# Finding the pressure at which Ga4As3P (Pm) has the desired minimum direct gap

The aim is to find the pressure at which the minimum direct gap of Ga4As3P (Pm) comes to 0.74 eV, within 0.01 eV. Calculations with PBEsol in Quantum ESPRESSO are used for this. The runs are restricted to the settings 0, 0.5, 1, 1.5 and 2 GPa. Intermediate values cannot be computed.

The search begins at 1.5 GPa, with a result of 0.77 eV. The value is too high, but a single run does not indicate the direction. A second run at 1 GPa gives 0.74 eV. This value meets the tolerance, and no further runs are needed.